We look for the strain along [100] under uniaxial stress at which TaW2MoP4 (Pmm2) has a volume per atom of 14.95 Å³, within 0.01 Å³. The runs use PBE in VASP 6.6.1. Only the following settings are available for calculation: 0, +1, +2 and +3 %.

At +3 %, the first run yields 15.14 Å³. The current result is too high. It is known that stretching a crystal usually gives it more volume. The search therefore moves to +1 %, which yields 14.99 Å³.

The linear estimate from the last two runs is about +0.5 %. The next run is at the nearest setting, 0 %, and gives 14.92 Å³. No setting meets the tolerance. The target 14.95 Å³ lies between the results for 0 % and +1 %, which are neighbours, but neither result is close enough. The closest is 0 %, with 14.92 Å³. A straight line between the two results reaches the target at about +0.4 %.